I search for the strain along [1-100] under uniaxial stress that brings the volume per atom of ZnSiN2 (P3m1) to 10.505 Å³ ± 0.008 Å³, calculating with PET-OMAD-S in UPET. The settings I can compute are limited to -1.6, -0.8, 0, +0.8 and +1.6 %.

I start at 0 % and obtain 10.462 Å³. The value so far is too low. Since stretching a crystal usually gives it more volume, I moved to +1.6 %, which gives 10.545 Å³. A straight line through the last two runs reaches the target at about +0.83 %. The nearest available setting is +0.8 %, which gives 10.503 Å³. The value is close enough to 10.505 Å³, so I end the search after three runs.